## The band gap of Zn4S3O (Cm) as a function of biaxial strain in the (010) plane

This brief looks for the biaxial strain in the (010) plane at which Zn4S3O (Cm) has a band gap of 0.89 eV, to within 0.02 eV. The calculations use PBEsol+D3 and are run with SIESTA. For reference, the available settings are -2.4, -1.2, 0, +1.2 and +2.4 %, and no others.

The search starts at +2.4 %, with a result of 0.55 eV. Since the first run already used the outermost setting and fell short, only one side of the range is left to try. With +1.2 %, the value comes out at 0.71 eV. A linear estimate from the last two runs puts the target near -0.2 %. The closest setting that can be used is 0 %, and it gives 0.84 eV. Since the change was in the right direction but too small, we continue to -1.2 %, which yields 0.90 eV. With this, the target of 0.89 eV is reached within the tolerance, and no further runs are needed.